The task is to find, among 11 silicon-doped crystals, a crystal with a maximum gap near the Fermi level of 2.750 eV. The tolerance is 0.100 eV. The calculations use r2SCAN in the unnamed plane-wave code, one candidate at a time.

For each candidate, earlier calculations provide the distance to the site's neighbours. The table collects these values.

| candidate | crystal structure | defect | mean distance to neighbours (Å) |
|---|---|---|---|
| AlInAsP | R3m | Si-doped, +3% biaxial strain in the (0001) plane, cell of 28 atoms | 2.53 |
| WO3 | P4/nmm | Si-doped, cell of 32 atoms | 1.77 |
| AlGa2In3N6 | Cm | Si-doped, cell of 36 atoms | 1.80 |
| AlInB2P4 | Amm2 | Si-doped, cell of 32 atoms | 2.28 |
| Ca2NCl | R-3m | Si-doped, cell of 28 atoms | 2.77 |
| GaInF6 | R-3 | Si-doped, cell of 32 atoms | 1.71 |
| GaInAsP | I2_12_12_1 | Si-doped, cell of 32 atoms | 2.49 |
| Al3Ga2As5 | R3m | Si-doped, cell of 30 atoms | 2.41 |
| AlGa2N3 | R3 | Si-doped, cell of 48 atoms | 1.79 |
| Ba3ZnN2O | P4/mmm | Si-doped, cell of 28 atoms | 2.17 |
| HfSn3O8 | C222 | Si-doped, cell of 48 atoms | 1.85 |

For silicon-doped crystals, earlier results link distance to the site's neighbours and maximum gap near the Fermi level. When the distance to the site's neighbours is larger, the maximum gap near the Fermi level is mostly smaller. This guides the search.

First, Si-doped AlInB2P4 is calculated. Its maximum gap near the Fermi level is 0.428 eV.

This is below the target. A smaller distance to the site's neighbours should help. Si-doped GaInF6 has a distance to the site's neighbours of 1.71 Å, and its result is 5.137 eV.

Since the result is too high, the next candidate has a larger distance to the site's neighbours. It is Si-doped Ba3ZnN2O, whose distance to the site's neighbours is 2.17 Å. The calculation gives 0.637 eV.

By a straight line through the last two results, the target lies near a distance to the site's neighbours of 1.95 Å. We take Si-doped HfSn3O8, whose distance to the site's neighbours of 1.85 Å is closest among those left. It gives 2.779 eV.

This is within the tolerance of the target. This crystal is the one we were looking for.